For AuSb2 (Pa-3), the shortest interatomic distance should come to 2.767 Å, within 0.001 Å, and the task is to find the pressure that does this. Calculations are made with PBEsol in the unnamed code. The setup allows runs at -2, -1, 0, 0.3, 0.7, 1.5, 3, 5, 7.5 and 10 GPa, with no settings in between or beyond these.

At 5 GPa the result is 2.719 Å. So far the result is too low. It is known that pressure usually brings the atoms closer together. That points to 0 GPa as the next setting, and it gives 2.767 Å. This lies within the tolerance of the target, so the search ends here.